Selecting a crystal with a target band gap from crystals of space group R32

From 13 crystals of space group R32, a crystal with a band gap of 3.08 eV, within 0.10 eV, was sought. Each candidate was calculated individually with LDA in the unnamed code. The table below gives the formation energy for each candidate, as obtained in previous calculations.

```json
[
  {"candidate": "BaHfAl2O6", "formation energy (eV/atom)": -3.27},
  {"candidate": "BaZrAl2O6", "formation energy (eV/atom)": -3.29},
  {"candidate": "SrSc2ZrO6", "formation energy (eV/atom)": -3.59},
  {"candidate": "BaTiAl2O6", "formation energy (eV/atom)": -3.07},
  {"candidate": "Ta2VN3", "formation energy (eV/atom)": -1.53},
  {"candidate": "SrSc2TiO6", "formation energy (eV/atom)": -3.43},
  {"candidate": "Sr6MgCdIr2O12", "formation energy (eV/atom)": -2.47},
  {"candidate": "MgZrAl2O6", "formation energy (eV/atom)": -3.35},
  {"candidate": "LiTa2AgO6", "formation energy (eV/atom)": -2.60},
  {"candidate": "Ta2NbN3", "formation energy (eV/atom)": -1.54},
  {"candidate": "SrSc2NbO6", "formation energy (eV/atom)": -3.23},
  {"candidate": "Ta2WN3", "formation energy (eV/atom)": -1.21},
  {"candidate": "Au5Sn", "formation energy (eV/atom)": -0.06}
]
```

Earlier results for crystals of space group R32 showed that those with a higher formation energy mostly had a smaller band gap. This guided the choice of candidates.

For LiTa2AgO6, the first crystal calculated, the result was 1.91 eV. Since the value fell short of the target, the next candidate had a lower formation energy. This was SrSc2TiO6 (-3.43 eV/atom), which gave 2.30 eV. As the last result was too low, the search moved to a lower formation energy and took SrSc2ZrO6 (-3.59 eV/atom), giving 3.13 eV. This crystal met the requirement, and the search ended after three runs.